### Finding the right biaxial strain in the (001) plane for the mean nearest-neighbour distance of SmB5C (P4mm)

You wanted to know what biaxial strain in the (001) plane brings the mean nearest-neighbour distance of SmB5C (P4mm) to 1.7858 Å, give or take 0.0009 Å. I ran PBEsol calculations in VASP 6.6.1 to find out. I should mention that I'm limited to -0.5, 0, +0.5 and +1 %, and runs at any other setting aren't possible.

Starting at 0 %, I obtained 1.7918 Å. Because stretching a crystal usually moves its atoms apart, a value that is too high tells you which side of the range to search. I therefore went to -0.5 % and got 1.7856 Å. That falls within the tolerance, so no further runs were needed.